# Picking from crystals of three elements by band gap

Search among 12 crystals of three elements for a band gap of 1.321 eV, tolerance 0.090 eV. Each candidate run separately with PBEsol in Quantum ESPRESSO. Note on geometry. Relaxed earlier with LDA, a different method. Mean atomic mass is already known for every candidate. Listed below.

| candidate | structure | mean atomic mass (u) |
|---|---|---|
| LiNbO3 | C2/m | 29.57 |
| KMgSb | P4/nmm | 61.72 |
| AlIn3N4 | Cm | 53.43 |
| Ga4InN5 | R3m | 46.37 |
| Mg3ZnO4 | P3m1 | 25.29 |
| Sn3Pb4Se7 | R-3m | 124.12 |
| Re3MoO12 | Cmmm | 52.91 |
| Zr2Ti3N5 | R-3m | 39.61 |
| ScGaN2 | R-3m | 35.67 |
| Cr3MoN2 | Imm2 | 46.66 |
| Hf3MoN2 | Imm2 | 109.91 |
| GaCuSe2 | I-42d | 72.80 |

We pick using a trend seen before in crystals of three elements. Those with a higher mean atomic mass mostly have a smaller band gap. The trend is not assumed beyond crystals of three elements.

1. Began with Sn3Pb4Se7, which gives 0.000 eV.
2. Under target, so lower mean atomic mass next. Candidate GaCuSe2, mean atomic mass 72.80 u. Result: 0.229 eV.
3. This is below the target, so a crystal with a lower mean atomic mass is next: Zr2Ti3N5, with 39.61 u. It gives 0.000 eV.
4. Zr2Ti3N5 moved away from the target, against the rule of thumb. So mean atomic mass is not all that counts. Search continues. Under target, so lower mean atomic mass next. Candidate Mg3ZnO4, mean atomic mass 25.29 u. Result: 2.152 eV.
5. From the last two results, a straight line points to a mean atomic mass of about 30.82 u. Ran LiNbO3 (29.57 u): 3.529 eV.
6. Wrong direction with LiNbO3, despite its mean atomic mass. Keep searching. Over target, so higher mean atomic mass next. Candidate ScGaN2, mean atomic mass 35.67 u. Result: 1.356 eV.

So this crystal meets the target of 1.321 eV. Search finished after six runs.